We had 14 crystals that contain aluminium and wanted one with a minimum direct gap of 0.4 eV, give or take 0.1 eV. Each candidate took its own r2SCAN calculation in GPAW, one after the other. Before any of this, the crystal structures had been relaxed with PBE.

For every candidate the mean atomic mass was on hand from the start, listed in the table below.

```
candidate	structure	mean atomic mass (u)
Al2GaInSb4	Pm	90.7
AlInS3	R32	47.6
AlGa2P3	C222	43.2
AlGaSbP	Cm	62.4
AlInCu2O4	P2/m	41.6
Al10SbAsP8	Pm	35.7
Al3GaP2N2	Pm	30.1
AlIn4Sb5	I-4	109.5
Y3AlGa3InN8	Pm	45.6
AlGa2N3	Imm2	34.7
Al3GaAs3P	Cm	50.8
Al2GaInO6	Cm	33.5
Al2SbP	R3m	51.7
AlGa3P4	P3m1	45.0
```

Earlier work on crystals that contain aluminium had shown that a higher mean atomic mass mostly meant a smaller minimum direct gap, so we chose accordingly.

1. We started with Al2GaInO6, which gave 2.8 eV.
2. It was too high, so we went for a crystal with a higher mean atomic mass. That was AlIn4Sb5, at 109.5 u, and it came out at 0.2 eV.
3. With the result below the target, we chose Al2GaInSb4, which had a lower mean atomic mass at 90.7 u, and got 0.4 eV.

So this was the crystal we had been looking for.